Finding the biaxial strain in the (110) plane that gives NiReBi (half-Heusler) the density I want

Which biaxial strain in the (110) plane brings the density of NiReBi (half-Heusler) to 13.591 g/cm³, within 0.008 g/cm³, can be answered with MACE-MPA-0 calculations in MACE, and that is what was done here. We can run the calculation at -1.2, 0, +1.2 and +2.4 % and at no other setting.

Starting at +1.2 %, the calculation yields 13.625 g/cm³. The value so far is too high, and since stretching a crystal usually lowers its density, the next setting to try is +2.4 %, which gives 13.590 g/cm³. This is close enough to the target of 13.591 g/cm³, and the search ends after two runs.